The mean nearest-neighbour distance of Hf3Ge3N8 (P-6) should come to 1.890 Å, within 0.001 Å. Runs with PET-OMat-S+D3(BJ) in UPET search for the biaxial strain in the (0001) plane that gives it. The only available settings are -3, -2, -1 and 0 %.

The search starts at 0 %, which gives 1.909 Å. Because stretching a crystal usually moves its atoms apart, a value that is too high points to −1 % as the next setting. It gives 1.903 Å. The linear estimate from the last two runs is about −3.2 %, so the next run is at −3 %, the nearest setting: 1.890 Å. The target, 1.890 Å, is reached within tolerance, so the search ends here after three runs.